The aim was a density of 8.477 g/cm³ for NbMoN2 (P-6m2), within 0.020 g/cm³, by varying the biaxial strain in the (0001) plane. Calculations used SevenNet-0 in SevenNet. Only -2, -1, 0, +1 and +2 % are available as settings for the runs.

The run at 0 % gives 8.363 g/cm³.
It is known that stretching a crystal usually lowers its density. The result so far was too low, so the next setting was −2 %. This gave 8.594 g/cm³.
From a straight line through the last two results, the target lies at about −1.0 %. At −1 %, the closest setting, the value is 8.472 g/cm³.
This lies within the tolerance, which ends the search after three runs.